Finding the biaxial strain in the (110) plane at which KLaZrSnO6 (I-4) reaches a chosen minimum direct gap

In this example we ask at which biaxial strain in the (110) plane the minimum direct gap of KLaZrSnO6 (I-4) reaches 3.783 eV, within 0.020 eV. We answer the question with calculations using LDA in CP2K 2026.2. It should be mentioned that the crystal structures were taken from an earlier relaxation with r2SCAN. It should be kept in mind that runs are possible at -2, -1, 0, +1 and +2 % and at no other settings.

At 0 %, the calculated value is 3.659 eV. The value is below the target, but one run alone does not show which way to move. A second run at +2 % yields 3.403 eV. A straight line through the last two results reaches the target at about -1.0 %. The nearest available setting is -1 %, which gives 3.769 eV. This lies within the tolerance, and we stop the search at this point.

Each run mentioned in this section appears in the table below, in chronological order.

| strain (%) | minimum direct gap (eV) |
|---|---|
| 0 | 3.659 |
| 2 | 3.403 |
| -1 | 3.769 |